At which biaxial strain in the (0001) plane does the strain normal to the plane of Zn2SiSnO6 (R3) reach -0.675 %, within 0.050 %? This is answered here by calculations with MACE-MPA-0 in MACE. Keep in mind that runs exist only for -2.4, -1.2, +1.2 and +2.4 %, so the answer must be one of these settings.

At +1.2 %, the starting point, the result is -0.537 %.

The value so far is too high. Since a crystal that is stretched in a plane usually gets thinner across it, the next setting to try is +2.4 %, which gives -0.654 %.

This is close enough to -0.675 % to stop, after two runs in total.